## Screening of nitrogen-doped crystals that contain oxygen for a target change in volume per atom

The task is to find, among 9 nitrogen-doped crystals that contain oxygen, one with a change in volume per atom of -1.09 % within 0.08 %. Candidates are calculated one by one with PBE+D3(BJ) in VASP.

The following table lists the distance to the site's neighbours for every candidate, taken from earlier calculations.

```
candidate	crystal structure	defect	mean distance to neighbours (Å)
AlClO	Pmmn	N-doped, cell of 24 atoms	1.9616
VWO4	P-6m2	N-doped, cell of 24 atoms	1.9064
LiO8	C2/m	N-doped, cell of 36 atoms	1.1540
PtRhO4	P3m1	N-doped, cell of 24 atoms	1.9681
Sb2O5	Cmcm	N-doped, cell of 42 atoms	2.0981
CaH2O2	P-3m1	N-doped, cell of 30 atoms	1.0303
HgO	Pnma	N-doped, cell of 32 atoms	2.0699
Ti2CO2	I-4m2	N-doped, cell of 25 atoms	2.0113
SnO	P4/nmm	N-doped, cell of 32 atoms	2.1758
```

Earlier results for nitrogen-doped crystals that contain oxygen show that those with a larger distance to the site's neighbours mostly have a smaller change in volume per atom. This guides the choice among the candidates.

The calculation for N-doped LiO8 comes first and yields 1.46 %. This is too high, so the next candidate has a larger distance to the site's neighbours: N-doped Sb2O5, at 2.0981 Å. It gives 0.42 %. To lower the result, a crystal with a larger distance to the site's neighbours is taken: N-doped SnO (2.1758 Å). Its result is -1.04 %. The result lies within the tolerance, so this crystal is the one sought. The search took three runs.